The question was which of 9 crystals with the rock-salt structure had a Debye temperature of 1013 K, within 9 K. We calculated the Debye temperature one candidate at a time, with LDA in CP2K 2026.2. The volume per atom of every candidate was already known from earlier calculations. Here they are.

| candidate | volume per atom (Å³) |
|---|---|
| PbSe | 27.1 |
| SnO | 15.7 |
| SnS | 23.1 |
| CuTe | 19.6 |
| CdTe | 26.6 |
| VC | 8.6 |
| ZrSi | 18.6 |
| LaN | 18.0 |
| NiS | 12.2 |

Earlier results for crystals with the rock-salt structure showed a pattern. Those with a larger volume per atom mostly had a lower Debye temperature. This guided the choice.

The first candidate was PbSe. Its Debye temperature came out as 216 K. That was too low. So a crystal with a smaller volume per atom came next: VC, with 8.6 Å³. It gave 1017 K. This crystal met the target of 1013 K. The search ended.